The question is which of 11 crystals that contain indium has a formation energy of -0.39 eV/atom, within 0.06 eV/atom. We calculate the formation energy with SevenNet-0+D3(BJ) in SevenNet, one candidate at a time.

The table below lists the mean nearest-neighbour distance for every candidate, taken from earlier calculations.

```
candidate     structure  mean nearest-neighbour distance (Å)
AlGa2InO6            R3                                1.940
CaInAs             P3m1                                2.832
GaInS2            P-6m2                                2.444
InBi2SbTe4S2         Pm                                2.870
Al2InAs2P            Cm                                2.424
Cs2AlInCl6        Fm-3m                                2.704
GaInCu2O4         P-3m1                                1.913
Y3AlGaIn3N8          Cm                                2.258
In5Sb4As           Imm2                                2.762
AlGaInN3             Cc                                1.947
InBiO3              R-3                                2.208
```

For crystals that contain indium, the mean nearest-neighbour distance and the formation energy have mostly risen together in earlier results: a larger mean nearest-neighbour distance, a higher formation energy. That tells us where to look next. Let's begin with InBiO3. Its formation energy is -1.48 eV/atom. We're under the target, so the next candidate should have a larger mean nearest-neighbour distance. CaInAs has 2.832 Å, and it comes out at -0.68 eV/atom. The result is below the target, so we pick a crystal with a larger mean nearest-neighbour distance, namely InBi2SbTe4S2 at 2.870 Å, and get -0.34 eV/atom. Since the result is within the tolerance of the target value, this is the crystal we wanted.